Finding a wanted elastic constant C12 among crystals of space group P-4m2

The aim is to find which of 11 crystals of space group P-4m2 has an elastic constant C12 of 60 GPa, within 1 GPa. The elastic constant C12 is calculated with PBEsol in Quantum ESPRESSO, one candidate at a time. Earlier calculations give the formation energy of each candidate, as listed in the following table.

```
candidate,formation energy (eV/atom)
ZnCd2HgTe4,-0.297
Al4Sb3As,-0.176
Al4Bi3As,0.014
Cd2TeSe,-0.448
ZnHgSe2,-0.410
Hg2SeS,-0.182
Hg4Se3S,-0.186
In2SbP,-0.087
ScGa5N6,-0.758
GaAlP2,-0.489
ScInN2,-0.876
```

The choice is guided by earlier results for crystals of space group P-4m2, in which a higher formation energy was mostly accompanied by a lower elastic constant C12. The search begins with In2SbP, and the calculation gives 26 GPa. The result lies below the target, so the search turns to ScGa5N6, whose formation energy of -0.758 eV/atom is lower. Its calculated value is 60 GPa. This is close enough to the target of 60 GPa, and the search among the crystals ends here.